In this search, the setting that changes is the biaxial strain in the (001) plane, and the goal is a density of 4.38 g/cm³ for Si3Ge3N8 (Cc), within 0.01 g/cm³. All runs use PET-OMAD-S in UPET 0.3.1. Only the following settings can be computed: -1.2, 0, +1.2 and +2.4 %.

We begin at 0 %, which gives 4.30 g/cm³.

The value so far is too low. Since stretching a crystal usually lowers its density, the next setting to try is -1.2 %, on the side this points to. It gives 4.38 g/cm³.

The search ends at -1.2 %, where the result of 4.38 g/cm³ meets the target, after two runs.